Using PBEsol in VASP 6.6.1, I search for the share of Ce replaced by Zr that gives CeO2 (fluorite) a mean nearest-neighbour distance of 2.2601 Å, with a tolerance of 0.0070 Å. The workflow only runs at a fixed set of settings, so I can choose among 0, 25, 75 and 100 % and no other values.

At 100 %, the first calculation yields 2.1942 Å. Because the first run, at the end of the range, gave a value that was too low, I could only move in one direction. I chose 25 % and obtained 2.2612 Å. That is within the tolerance, so the search stops here. By interpolation between runs, the setting for exactly 2.2601 Å is about 26.2 %.